The aim was to find the biaxial strain in the (0001) plane for which the band gap of NiO2 (P-3m1) equals 1.308 eV to within 0.010 eV. To this end, r2SCAN+rVV10 calculations were run with the unnamed plane-wave code. The accessible settings are restricted to -1.5, -0.75, 0, +0.75 and +1.5 %, and no runs are possible at any other value.

Initially, 0 % was used, and 1.267 eV was obtained.

The first value lies below the target. To establish which way to proceed, a second run was carried out at +1.5 %. The result was 1.166 eV.

The last two results, joined by a straight line, place the target at about −0.61 %. At −0.75 %, the nearest setting available, 1.314 eV was obtained.

The tolerance is met, and the search is concluded with three runs in total.